Target: a lattice parameter c of 6.99 Å for TiPdSi2 (P2_1/m), within 0.01 Å. Setting varied: pressure. Each run is calculated with optB88-vdW in SIESTA. The workflow accepts 0, 3, 6 and 9 GPa as settings and no others.

The first run, at 0 GPa, gives 7.08 Å.

The result is too high, and because pressure usually shortens the lattice parameters, the search moves to 6 GPa. This run gives 6.93 Å.

The linear estimate from the last two runs is about 3.6 GPa. The run at 3 GPa, the closest available setting, gives 7.00 Å.

This is within the tolerance of the target, and the search ends after three runs.